Locating a target defect formation energy within a set of point defects in crystals that contain niobium

The aim was to identify, among 12 point defects in crystals that contain niobium, a crystal whose defect formation energy is 3.211 eV to within 0.300 eV, with each candidate calculated in turn by r2SCAN+rVV10 in the unnamed plane-wave code.

Table entries below give the outward shift of the neighbours of each candidate as known from earlier calculations.

| candidate | crystal structure | defect | mean outward shift of neighbours (Å) |
|---|---|---|---|
| NbFeF6 | Fm-3m | Nb vacancy, cell of 31 atoms | 0.2 |
| Hf3NbC4 | R-3m | Hf vacancy (site 2 of 2), cell of 31 atoms | 0.1 |
| Ta5NbN6 | Pm | N vacancy (site 6 of 6), cell of 23 atoms | 0.0 |
| TaNbAsP | Imm2 | Ta-on-Nb antisite, cell of 36 atoms | 0.0 |
| TaNbCo6 | P-6m2 | Co vacancy (site 2 of 2), cell of 23 atoms | 0.0 |
| Hf5NbC6 | P-3m1 | Hf vacancy (site 3 of 3), cell of 47 atoms | 0.1 |
| Hf2TaNbC4 | C2/m | Hf vacancy (site 3 of 3), cell of 31 atoms | 0.1 |
| NbW2MoS8 | P-6m2 | S-on-W antisite, cell of 36 atoms | 0.1 |
| Ta3Nb | Fm-3m | Ta vacancy (next to 8 Ta), cell of 31 atoms | -0.1 |
| NbW3Se8 | P-6m2 | W vacancy (site 2 of 2), cell of 35 atoms | 0.0 |
| NbMoN2 | P-6m2 | Mo-on-Nb antisite, cell of 36 atoms | 0.0 |
| TiNbCN | P-6m2 | Nb vacancy (next to 5 C), cell of 35 atoms | 0.0 |

The choice among the candidates is guided by earlier results for point defects in crystals that contain niobium, in which a larger outward shift of the neighbours mostly came with a higher defect formation energy.

Calculated first, the Hf vacancy in Hf2TaNbC4 has a defect formation energy of 6.728 eV. With the result above the target, we turned to the N vacancy in Ta5NbN6, whose outward shift of the neighbours of 0.0 Å is smaller, and found 3.819 eV. Being too high, this led us to a candidate with a smaller outward shift of the neighbours, namely the Ta vacancy in Ta3Nb (-0.1 Å), for which the calculation gives 3.217 eV. Since this lies within the tolerance, this crystal is the one that was looked for, and three runs were needed in all.